This search examines 11 films that contain gallium for an ionisation energy of 4.911 eV, with a tolerance of 0.040 eV. Each candidate is calculated individually with PBEsol, using VASP 6.6.1.

The candidates and their band gap, as known from earlier calculations, are given in the table below.

```
candidate            crystal structure                    film  band gap (eV)
Sc2GaN3(110)                    I4/mmm                   4.4 Å          1.191
Al2Ga4SbAsP4(11-20)                  –  8 Å, As at the surface          0.924
GaIn4P5(100)                      Imm2                   4.1 Å          1.699
GaAl3N4(11-20)                    P3m1                   7.8 Å          2.385
Ga3In2SbAs4(11-20)                 R3m                   4.2 Å          1.375
Ga2AsP(010)                         Cm                  11.7 Å          1.200
GaBSbN(11-20)                     P3m1                   3.4 Å          1.432
GaCl2(001)                        Pnna                  14.2 Å          3.588
AlGa4N5(100)                       I-4                   3.5 Å          1.037
Al2Ga3Sb2As3(11-20)                R3m                   8.3 Å          0.756
AlGaIn3P5(010)                      Cm                   8.1 Å          1.232
```

Among films that contain gallium, a larger band gap has in earlier results mostly gone with a higher ionisation energy, and the selection is guided accordingly.

Starting with AlGaIn3P5(010), one obtains an ionisation energy of 5.369 eV. Since the result is too high, the search moves to a smaller band gap. The candidate Al2Ga3Sb2As3(11-20), whose band gap is 0.756 eV, gives 4.910 eV. The search among the crystals is therefore complete, with this crystal meeting the target of 4.911 eV.